**Finding the pressure that gives BaTiO3 (cubic perovskite) the wanted minimum direct gap**

This search looks for the pressure at which the minimum direct gap of BaTiO3 (cubic perovskite) hits 2.359 eV to within 0.005 eV, using r2SCAN as implemented in VASP. Calculations can be done at 0, 4, 8, 12 and 16 GPa, and at no other setting.

A first calculation at 0 GPa yields 2.302 eV. Because the first run already used an extreme setting and its value was too low, the search can only move in one direction. We tried 4 GPa next, which gives 2.332 eV. A straight line through the last two runs reaches the target at about 7.6 GPa. The nearest setting we can use is 8 GPa, and it gives 2.357 eV. Target reached: 8 GPa gives 2.357 eV, close enough to 2.359 eV.